I searched for the thickness of a film with (110) faces that gave ZnTe (zinc blende) a minimum direct gap of 2.34 eV within 0.04 eV, calculating each setting with r2SCAN in GPAW. The calculations could only be run at 4.3, 8.6, 12.8 and 17.1 Å.

The starting point was 17.1 Å, and the run there gave 2.06 eV. The result from the first run, made at an end setting, was too low. Because no setting existed past that end, the search could only continue in one direction, and 8.6 Å gave 2.34 eV. Since that was close enough to 2.34 eV, no further runs were needed.